### Worked example: tuning the maximum zone-centre phonon frequency without LO shift of TiTeS (single layer) through the biaxial strain in its plane

Suppose we need TiTeS (single layer) with a maximum zone-centre phonon frequency without LO shift of 309.4 cm⁻¹, within 1.0 cm⁻¹. Which biaxial strain in its plane achieves this? Calculations with SevenNet-l3i5 in SevenNet 0.13.0 will tell. Calculations are available only at the following settings: -2, -1, 0, +1 and +2 %.

The first run, at -2 %, gives 322.5 cm⁻¹. Our first choice was an extreme setting, and it produced a value that is too high. Only one side of the range is left to search. Running 0 % gives 309.9 cm⁻¹. This is within the tolerance, so the search ends.